# Searching crystals of space group F-43m that contain cadmium for a chosen bulk modulus

We look for the crystal among 10 crystals of space group F-43m that contain cadmium whose bulk modulus is 29.84 GPa, within 2.00 GPa, and calculate the bulk modulus of one candidate at a time with MACE-MPA-0 in MACE. Earlier calculations supply the mean nearest-neighbour distance for all candidates, and the table below lists them.

| candidate | mean nearest-neighbour distance (Å) |
|---|---|
| Ga4CdCuO8 | 2.032 |
| Al4CdCuO8 | 1.957 |
| ZnCdRh4O8 | 2.068 |
| NaGaCd2 | 3.086 |
| Cd4SiSnO8 | 1.963 |
| MgGa4CdO8 | 2.027 |
| MgAl4CdO8 | 1.956 |
| MgIn4CdO8 | 2.156 |
| ZnIn4CdO8 | 2.155 |
| Ga4CdSnO8 | 2.075 |

Earlier results for crystals of space group F-43m that contain cadmium show that those with a larger mean nearest-neighbour distance mostly have a lower bulk modulus, and this guides the choice of the next candidate.

A calculation for Cd4SiSnO8, the first candidate, yields 123.82 GPa. To bring the result down, the next candidate is NaGaCd2, whose mean nearest-neighbour distance of 3.086 Å is larger. It gives 29.44 GPa. With this result, the search has found the crystal it looks for.